Among 9 hydrogen-doped crystals we look for a crystal whose substitution energy is 2.289 eV to within 0.100 eV. Each candidate is calculated separately with PET-OMat-S, using UPET 0.3.1.

For each candidate, the table lists the change in volume per atom obtained in earlier calculations.

| candidate | crystal structure | defect | change in volume (%) |
|---|---|---|---|
| Ge | P6_3/mmc | H-doped, cell of 48 atoms | −1.41 |
| LiNbO3 | R3c | H-doped, cell of 70 atoms | 0.28 |
| ZrHfN2 | P4/mmm | H-doped, cell of 32 atoms | −0.05 |
| TaNbN2 | P-6 | H-doped, cell of 36 atoms | −0.38 |
| Si4GeC3 | P-43m | H-doped, cell of 32 atoms | −0.10 |
| TaNb2N3 | Cmcm | H-doped, cell of 24 atoms | −0.34 |
| HfTiN2 | P4/mmm | H-doped, +2% biaxial strain in the (001) plane, cell of 32 atoms | −0.04 |
| SiC7 | P-42m | H-doped, +0.8% biaxial strain in the (001) plane, cell of 32 atoms | −1.11 |
| HfN | rock salt | H-doped, cell of 32 atoms | −0.05 |

For hydrogen-doped crystals, earlier results indicate that a larger change in volume per atom mostly goes with a higher substitution energy. The search uses this relation.

The calculation for H-doped SiC7, the first candidate, gives a substitution energy of 0.312 eV.

The last value is too low. Choosing a larger change in volume per atom leads to H-doped TaNb2N3, with a change in volume per atom of −0.34 %, which gives 2.227 eV.

Its result lies within the tolerance, so this is the crystal that was looked for.